At which biaxial strain in the (001) plane does the mean nearest-neighbour distance of W4Te3Se2S3 (Pm) reach 2.553 Å, within 0.001 Å? Runs with r2SCAN+rVV10 in VASP answer this. Runs are restricted to -1.5, 0, +1.5 and +3 %, and the search is confined to these settings.

Starting at 0 %, the result is 2.539 Å. It is known that stretching a crystal usually moves its atoms apart. Because the current value is too low, the next run used +1.5 % and obtained 2.547 Å. Drawing a straight line through the last two results puts the target near +2.6 %. The run at +3 %, the nearest setting, gives 2.554 Å. This is within the tolerance. The search is complete after three runs.